This search looked among 16 crystals of space group C2/m for one with a formation energy of -1.187 eV/atom, within 0.050 eV/atom, calculating one candidate after another with PET-MAD-S 1.6 in UPET 0.3.1.

Values of the mean nearest-neighbour distance from earlier calculations are given below for all candidates.

```
candidate   mean nearest-neighbour distance (Å)
Al3Cu2                                   2.5727
ScBP2                                    2.0801
Pb2BiPS6                                 2.4506
NaMgGa8                                  2.6247
Hf3Ta2NbC6                               2.2514
Nb3Mo5                                   2.7511
Ge6TeSe5                                 2.6461
Hf4Nb3C7                                 2.2641
SiGe2Sn                                  2.4595
Nb2VN3                                   2.1195
Cu5AuSn6                                 2.5977
InAlN2                                   2.1015
CuAu3Sn4                                 2.7302
SiSn3Se8                                 2.5450
Ba2SiGeF12                               1.8779
W3Mo2                                    2.7334
```

For crystals of space group C2/m, a larger mean nearest-neighbour distance had mostly gone with a higher formation energy in earlier results, and this was used to decide which candidate to try.

For SiSn3Se8, the first candidate, the formation energy came out as -0.215 eV/atom. The result was too high. Next came Hf3Ta2NbC6, with a smaller mean nearest-neighbour distance of 2.2514 Å, which gave -0.947 eV/atom. By a straight line through the last two points, the target lay at a mean nearest-neighbour distance of about 2.1551 Å. Among the remaining candidates Nb2VN3 was nearest (2.1195 Å) and gave -1.155 eV/atom. This was the crystal that was sought, and the search stopped after three runs.